In this example we search 16 crystals that contain chromium for one with a mean nearest-neighbour distance of 2.58 Å, within 0.04 Å. Each candidate's mean nearest-neighbour distance is calculated in turn with rVV10 in the unnamed plane-wave code.

The following table gives the mean atomic mass of each candidate. These values are already known.

| candidate | structure | mean atomic mass (u) |
|---|---|---|
| CrCoS2Br2 | Pmm2 | 55.8 |
| CrPS3 | C2/m | 35.8 |
| CrPtS4 | P2/m | 62.6 |
| VCrP2Se8 | C2 | 66.4 |
| CrCuBr4 | P2/m | 72.5 |
| CrMoO6 | Pm | 30.5 |
| CrBr3 | R-3 | 72.9 |
| TiCrI6 | R3 | 107.7 |
| VCrTe4 | P-3m1 | 102.2 |
| CrSiTe3 | R-3 | 92.6 |
| CrCoCuS4 | P222 | 43.2 |
| CrBN2 | P-6m2 | 22.7 |
| CrH2O2 | Cmc2_1 | 17.2 |
| CrMo3Se4S4 | P3m1 | 65.3 |
| CrS2 | P-3m1 | 38.7 |
| CrMoSe6 | Pm | 77.7 |

Among crystals that contain chromium, a higher mean atomic mass has mostly gone with a larger mean nearest-neighbour distance in earlier results, and this helps us decide what to try next. Our first calculation is for CrPS3, and it gives 2.23 Å. The result is below the target, so the next candidate should have a higher mean atomic mass. We choose CrCoS2Br2, with 55.8 u, and get 2.38 Å. Using a linear estimate from the last two results, the target should lie at a mean atomic mass of about 82.5 u. The nearest candidate left is CrMoSe6, at 77.7 u, which gives 2.25 Å. The result for CrMoSe6 has moved away from the target, against the rule of thumb, so mean atomic mass is not all that counts. We carry on with the search. We are below the target, so we go to VCrTe4, whose mean atomic mass is higher at 102.2 u. This gives 2.73 Å. A straight line through the last two results puts the target at a mean atomic mass of about 94.5 u. Of the crystals left, CrSiTe3 comes nearest, with 92.6 u, and it gives 2.56 Å. The result is near enough to 2.58 Å, and this crystal is the one we wanted.